You wanted to know what biaxial strain in the (010) plane brings the band gap of ScNbO4 (Cmmm) to 2.063 eV, give or take 0.009 eV. I ran PBEsol calculations in CP2K to find out. The structures had already been relaxed with PBE before any of these calculations. Bear in mind that the only settings available for runs are -2.4, -1.2, 0, +1.2 and +2.4 %.

The first run, at 0 %, gave 2.019 eV. Since the result is below the target and one run says nothing about the direction, I ran a second calculation at +1.2 %, which came to 1.968 eV. Fitting a straight line to the last two runs points to about −1.0 %. The run at −1.2 %, as close to that as the settings allow, gave 2.057 eV. That falls within the tolerance, so no further runs were needed.